This search looks for the biaxial strain in the (001) plane at which the volume per atom of HfTa2C3 (Immm) equals 10.939 Å³, to within 0.010 Å³. All runs are done with LDA in the unnamed plane-wave code. A run can be set up at -1.5, -1, -0.5 and 0 %, but not at any other setting.

A first run at 0 % gives 11.093 Å³.

So far the result is too high. It is known that stretching a crystal usually gives it more volume. This points to −1 % as the next setting, which gives 10.934 Å³.

This is within the tolerance. The search is complete.